Searching crystals that contain zinc for a target Young's modulus

Using MACE-MPA-0 in MACE 0.3.16, the Young's modulus was computed candidate by candidate to find, among 9 crystals that contain zinc, one at 64.20 GPa within 3.00 GPa. Earlier calculations had provided the volume per atom for every candidate, as summarised in the following table.

| candidate | structure | volume per atom (Å³) |
|---|---|---|
| MnZn2Al2Ni3 | P4/mmm | 12.4 |
| ZnPtO2 | R-3m | 11.9 |
| Mg3Zn2HgO6 | C2 | 13.1 |
| MgZn2Se3 | P3m1 | 24.9 |
| ZnCdGe2O4 | Cm | 16.1 |
| ZrZn4Sb2As2 | P4/mmm | 22.8 |
| ZnTe2O5 | Pbcn | 15.3 |
| ZnSe | zinc blende | 23.7 |
| V4ZnC3 | P6_3/mmc | 10.5 |

The selection relied on a trend observed earlier for crystals that contain zinc: where the volume per atom was larger, the Young's modulus was mostly lower. First, 96.19 GPa was obtained for Mg3Zn2HgO6. To lower the result, we selected ZnTe2O5, whose volume per atom of 15.3 Å³ was larger, and obtained 64.99 GPa. The search among crystals ended here, as this candidate matched the target within the tolerance.